The target is a mean nearest-neighbour distance of 2.091 Å for Sc3Ga2N5 (C2/m), to within 0.002 Å. The setting varied is biaxial strain in the (001) plane, and each run uses MACE-MPA-0+D3(BJ) in MACE 0.3.16. Runs exist for -2.25, -1.5, -0.75 and 0 % only.

At -0.75 %, the starting point, the result is 2.115 Å.

At this point the value is too high. From physics, stretching a crystal usually moves its atoms apart, so -1.5 % comes next, with a result of 2.103 Å.

On a straight line through the previous two results the target falls at about -2.25 %. Running at -2.25 %, the nearest setting, gives 2.091 Å.

With that, the result lies within the tolerance, and the search stops after three runs.

The table below gives every run in the sequence in which it was performed.

| strain (%) | mean nearest-neighbour distance (Å) |
|---|---|
| -0.75 | 2.115 |
| -1.5 | 2.103 |
| -2.25 | 2.091 |